I wanted to find the biaxial strain in the (010) plane at which ZrSnO4 (Cmmm) has a minimum direct gap of 2.390 eV, give or take 0.020 eV, and used PBE in FLEUR to get there. For the structures I used PBEsol relaxations done in advance, with a different method from the one used here. Keep in mind that I can only compute at -3, -2, -1 and 0 %.

I started at 0 % and got 2.244 eV. A run at one limit of the range gave a value that is too low. The search can only move inward from there. Next comes −2 %, with a result of 2.526 eV. Fitting a straight line to the last two points puts the target near −1.0 %, so I ran the closest available setting, −1 %, and got 2.390 eV. That falls inside the tolerance, and the search took three runs in total.